For BeO (P4_2/mnm), we look for the biaxial strain in the (001) plane at which the minimum direct gap comes to 7.02 eV, allowing a deviation of 0.01 eV. Each run uses PBEsol in VASP. Calculations are available only at the following settings: -1, -0.5, 0, +0.5 and +1 %.

We begin at 0 % and obtain 7.09 eV. One run cannot show whether to increase or decrease the setting, and the value is too high. At +0.5 % we obtain 7.02 eV. This is within the tolerance, so the search ends.